The question is which of 8 crystals of space group R3m reaches a minimum direct gap of 1.40 eV, with a tolerance of 0.05 eV. optB88-vdW calculations in CP2K test one candidate at a time. The table lists the mean nearest-neighbour distance for each candidate, taken from earlier calculations.

```
candidate    mean nearest-neighbour distance (Å)
Al2O3                                      1.878
Ga2O3                                      1.971
MgZnSe2                                    2.521
GeSb2Te2Se2                                2.919
Ge4PbTe2Se3                                2.831
In2O3                                      2.156
MoTe2                                      2.771
ZnCdSe2                                    2.543
```

For crystals of space group R3m, earlier results show that the minimum direct gap is mostly smaller when the mean nearest-neighbour distance is larger, so the next candidate is chosen with that in mind.

The search starts with Ge4PbTe2Se3, which gives 0.76 eV. That lies below the target. Choosing a smaller mean nearest-neighbour distance leads to MgZnSe2, at 2.521 Å, which gives 1.39 eV. It is therefore the crystal that was sought, and no further candidates need checking.